The question for In2TeC (R-3m) is this: at which pressure does its lattice parameter c come to 20.808 Å, within 0.009 Å? Calculations with PET-OMAD-S in UPET will tell us. We should keep in mind that runs are possible only at 0, 0.5, 1 and 1.5 GPa.

Our first run is made at 0 GPa and returns 20.831 Å. We know that pressure usually shortens the lattice parameters. With the current value too high, this points us toward 0.5 GPa, and the run there gives 20.784 Å. No available setting meets the target of 20.808 Å. It lies between the results for 0 GPa and 0.5 GPa, which are neighbours, but both miss the tolerance. Of these, 0 GPa comes closest with 20.831 Å, and linear interpolation places the target at about 0.24 GPa.